Using SCAN in VASP 6.6.1, runs at several settings of thickness of a film with (11-20) faces are made until the minimum direct gap of ZnHgTeSe (P3m1) lies within 0.030 eV of 0.974 eV. All structures come from an earlier relaxation with r2SCAN, a different method. The setting must be one of 6.5, 8.6, 10.8 and 12.9 Å, as no other runs are possible.

The first run, at 12.9 Å, gives 0.833 eV. Result of the first run: too low, at an extreme setting. That leaves the settings on one side only. Next: 10.8 Å, which gives 0.986 eV. Here the result meets the target of 0.974 eV within the tolerance, and the search is finished.